Here the goal is a minimum direct gap of 5.311 eV, to within 0.200 eV, and the candidates are 8 crystals of space group Fm-3m. Using PW91 in ABINIT, we calculate them one at a time. The crystal structures were relaxed beforehand with PBEsol, a different method from the one used for these values. The mean atomic mass of every candidate is already known:

```
candidate   mean atomic mass (u)
Ba2ZrTiO6                     51
K2NbBiO6                      48
K2NbSbO6                      39
KNa2ScF6                      24
KNa2BiF6                      41
K2TaNbO6                      45
KNa2AlF6                      23
Cs2InAgCl6                    70
```

The choice is guided by a pattern seen earlier in crystals of space group Fm-3m. Those whose mean atomic mass is higher mostly have a smaller minimum direct gap.

First up is Ba2ZrTiO6, and its minimum direct gap is 2.383 eV.

Since the value falls short, we look for a lower mean atomic mass and choose KNa2ScF6, with 24 u. Its result is 5.266 eV.

This is the crystal we were looking for.